This section searches for the thickness of a hydrogen-capped film with (110) faces that brings the band gap of SiGe (zinc blende) to 1.787 eV, within 0.030 eV. All runs use r2SCAN in VASP 6.6.1. The crystal structures come from an earlier relaxation with PBEsol. Our runs are limited to the settings 5.9, 7.9, 9.8 and 11.8 Å.

At 7.9 Å, our first run yields 1.476 eV. The result falls short of the target. To find the direction, we need a second run, and at 9.8 Å it gives 1.310 eV. We reverse the direction and run at 5.9 Å, on the other side, which gives 1.775 eV. This lies within the tolerance of the target, so the search ends after three runs.